At which biaxial strain in the (10-10) plane does the density of BaTiSi3O9 (P-6c2) reach 3.67 g/cm³, within 0.01 g/cm³? Calculations with r2SCAN in VASP answer this. Runs are possible only at -1, -0.5, 0, +0.5 and +1 %.

A run at 0 % comes first. It gives 3.65 g/cm³. The value so far is too low. We know that stretching a crystal usually lowers its density. This points to -1 % as the next setting. It gives 3.69 g/cm³.

By a linear estimate, the target lies at about -0.50 %. The next run is at -0.5 %, the nearest available setting. It yields 3.67 g/cm³. The tolerance is met, so the search ends. It took three runs in total.